The aim is to find the strain along [010] under uniaxial stress that gives MoB (Cmcm) a volume per atom of 10.12 Å³, to within 0.01 Å³. We run calculations with PBEsol in GPAW to find it. The runs are limited to -1.6, -0.8, 0, +0.8 and +1.6 %.

At 0 %, the first run gives 10.16 Å³. The value so far is too high. We know that stretching a crystal usually gives it more volume. So the next run used -0.8 %. It gave 10.12 Å³. That is close enough to the target of 10.12 Å³. The search stops here.